Selecting from crystals of space group P-4m2 by Debye temperature

The task was to identify, among 11 crystals of space group P-4m2, a crystal with a Debye temperature of 297 K ± 8 K. I calculated candidates one by one using PET-OMAD-S in UPET 0.3.1. Below, each candidate is shown with its mean atomic mass, known in advance.

| candidate | mean atomic mass (u) |
|---|---|
| GaAlSb2 | 85 |
| GaAlAs2 | 62 |
| Zn2SeO | 56 |
| GaAlP2 | 40 |
| Ga3InB2P6 | 44 |
| CdZnS2 | 60 |
| Al2PN | 25 |
| GaIn3As4 | 89 |
| Al2SbP | 52 |
| GaBSb2 | 81 |
| SnPbC2 | 87 |

To choose among the candidates, I rely on earlier results for crystals of space group P-4m2, which show that those with a higher mean atomic mass mostly have a lower Debye temperature.

I started with Al2SbP and obtained 353 K.

Since the value exceeds the target, I took GaAlAs2, whose mean atomic mass is higher at 62 u. The result was 333 K.

Linear estimate: mean atomic mass of about 80 u. Nearest remaining candidate: GaBSb2, 81 u. Result: 297 K.

That matches the target of 297 K within the tolerance, so this is the crystal I was after.